### Matching a required surface energy within films that contain magnesium

A surface energy of 1.16 J/m², to within 0.04 J/m², is sought among 16 films that contain magnesium. One candidate at a time is calculated with SevenNet-0 in SevenNet 0.13.0. The mean nearest-neighbour distance of each candidate is known from earlier calculations and is listed in the following table.

```
candidate,crystal structure,film,mean nearest-neighbour distance (Å)
MgZnCdO3(11-20),P3m1,7.9 Å,1.988
MgSnAs2(110),I-42d,6.5 Å,2.612
Li5Mg(10-10),P-62m,18.3 Å,2.983
MgGeN2(11-20),P3m1,9.6 Å,1.870
MgHgSe2(11-20),R3m,6.4 Å,2.575
Mg2Cd(001),Cmcm,7.6 Å,3.054
MgZnSe2(11-20),R3m,8.3 Å,2.467
Mg2Cd3Te5(11-20),R3m,9.2 Å,2.787
MgZn2O3(010),Imm2,14.5 Å,1.967
MgSnN2(11-20),P-6m2,5.6 Å,2.116
MgO(10-10),wurtzite,14.3 Å,1.954
Mg2Pb(110),antifluorite,14.7 Å,2.974
MgGeP2(110),I-42d,4.1 Å,2.333
MgZnO2(11-20),P3m1,6.6 Å,1.928
Mg2ZnCdS4(11-20),R-3m,3.7 Å,2.363
MgCdSe2(11-20),R-3m,5.9 Å,2.729
```

Earlier results for films that contain magnesium show that a larger mean nearest-neighbour distance mostly goes with a lower surface energy. This is used to guide the choice of candidates.

Starting with MgZnCdO3(11-20), the result is 1.25 J/m². Too high a value calls for a larger mean nearest-neighbour distance, and MgGeP2(110), with 2.333 Å, is calculated next, yielding 0.54 J/m². As the value lies below the target, MgSnN2(11-20) is selected, having a smaller mean nearest-neighbour distance of 2.116 Å. It gives 1.18 J/m². This crystal is accordingly taken as the one that was looked for, and no further crystals are examined.